The question was at which strain along [100] under uniaxial stress the volume per atom of NaAlTe2 (I4/mcm) would reach 27.956 Å³, within 0.010 Å³, and we answered it with PBE+D4 calculations in VASP 6.6.1. Only the settings 0, +1.5, +3 and +4.5 % are admissible for the calculations.

The first run, at 0 %, gave 27.831 Å³. At this point the value was too low. We knew that stretching a crystal usually gives it more volume, so we moved to +1.5 %, which gave 27.871 Å³. A straight line through the last two runs reached the target at about +4.7 %. The nearest setting available was +4.5 %, and it gave 28.071 Å³. The linear estimate from the last two runs put the target at about +2.8 %, so we went to +3 %, the nearest available setting. That gave 27.952 Å³. This result was close enough to the target of 27.956 Å³, and the search ended after four runs.